## Adjusting biaxial strain in the (001) plane to obtain a given maximum zone-centre phonon frequency without LO shift for WMoO6 (Amm2)

Calculations with r2SCAN, run in the unnamed plane-wave code, are used to locate the biaxial strain in the (001) plane at which the maximum zone-centre phonon frequency without LO shift of WMoO6 (Amm2) comes to 998.29 cm⁻¹, with a tolerance of 5.00 cm⁻¹. Calculations are available at -2, -1, 0, +1 and +2 % and at no other settings.

We begin at 0 %, where the calculation yields 984.99 cm⁻¹. Because one result cannot indicate the direction, and this one lies below the target, a second point at -1 % is calculated. It comes out at 1012.44 cm⁻¹. The neighbouring settings -1 % and 0 % bracket the target of 998.29 cm⁻¹, yet neither result lies within the tolerance. The closer of the two is 0 %, with 984.99 cm⁻¹. A straight line between the two results reaches the target at about -0.5 %.